### Finding the pressure that gives GaAs (zinc blende) a chosen lattice parameter a

My aim was to find the pressure for which the lattice parameter a of GaAs (zinc blende) comes to 5.66 Å with an accuracy of 0.01 Å. I did this with GFN1-xTB in tblite. I could only run the calculations at 0, 2, 4 and 8 GPa.

At 0 GPa, where I began, the value came out as 5.78 Å.
The value so far was too high. Since pressure usually shortens the lattice parameters, I moved to 2 GPa, which gave 5.71 Å.
From a linear estimate based on the last two runs, the target should be at about 3.4 GPa. I ran the closest available setting, 4 GPa, and got 5.66 Å.
Since this lies within the tolerance, I took it as the final result and stopped.